For Al2GaAs2P (P3m1), which strain along [0001] under uniaxial stress gives a volume per atom of 22.28 Å³? Within 0.01 Å³ is close enough. Calculations with GFN1-xTB in tblite will tell. Bear in mind that the runs are limited to -1, -0.5, 0, +0.5 and +1 %.

Run one, at 0 %, returns 22.16 Å³.

So far the value is too low. Since stretching a crystal usually gives it more volume, the search moves to +0.5 %. The result is 22.22 Å³.

From the last two runs, a linear estimate gives roughly +1.00 %. The closest setting we can use is +1 %. There the value is 22.28 Å³.

That is close enough to 22.28 Å³. The search stops after three runs.